Finding the share of Zn replaced by Be that gives ZnSe (zinc blende) a wanted heat capacity at 300 K

This section searches for the share of Zn replaced by Be that brings the heat capacity at 300 K of ZnSe (zinc blende) to 23.7 J/(K·mol of atoms), within 0.2 J/(K·mol of atoms). All runs use LDA in VASP. Our runs are limited to the settings 0, 25, 50, 75 and 100 %.

We begin with a run at 75 %, which gives 20.9 J/(K·mol of atoms). The result falls short of the target. To find the direction, we need a second run, and at 50 % it gives 21.9 J/(K·mol of atoms). Drawing a straight line through the last two results, we place the target at about 5 %. At 0 %, the nearest setting we can use, the result is 23.7 J/(K·mol of atoms). Since the value is within the tolerance, the search ends.